The aim is to find the biaxial strain in the (001) plane at which Ga2AsN (Cm) has an in-plane stress of -0.902 GPa (tolerance 0.090 GPa). Calculations were run with MACE-MPA-0 in MACE 0.3.16. The available settings are limited to -1, -0.5, +0.5 and +1 %.

A first calculation at +1 % returns 0.923 GPa. It is known that more stretching needs more tensile stress. As the value at this point was too high, -0.5 % was chosen next and returned -0.468 GPa. On a straight-line estimate the target falls at about -0.97 %, so the next run is at the nearest setting, -1 %. It gives -0.929 GPa. This is within the tolerance of the target, so the search ends here.